Screening crystals that contain potassium by Young's modulus

This page tracks a search among 12 crystals that contain potassium. The goal is a Young's modulus of 65 GPa, give or take 9 GPa. Candidates are calculated one by one with PBE in the unnamed plane-wave code. The volume per atom of every candidate is already known from earlier calculations. Here they are.

```
candidate   structure  volume per atom (Å³)
RbKSn2O3         R-3m                  23.7
K3SI               R3                  44.3
RbKCu2O3         R-3m                  25.4
KLaSn2O6         Pmm2                  13.9
KYS2             R-3m                  26.2
K2RuMoO6       P4/mmm                  12.2
CsRb3K2Br6       Cmmm                  36.7
Cs2Rb3KBr6       Cmmm                  38.2
KSn2BiO6        Fm-3m                  13.7
KHf2BiO6         C2/m                  18.6
K2IrMoO6       P4/mmm                  12.3
KF          rock salt                  19.9
```

We pick candidates using earlier results for crystals that contain potassium. In that group, a larger volume per atom mostly means a lower Young's modulus. Candidate 1 is K2IrMoO6. It gives 250 GPa. Too high. We move to a larger volume per atom and try CsRb3K2Br6 (36.7 Å³). The result is 16 GPa. The value falls short. KYS2 has a smaller volume per atom, namely 26.2 Å³. We calculate it and get 69 GPa. This crystal meets the target of 65 GPa within the tolerance. We stop here, after three runs.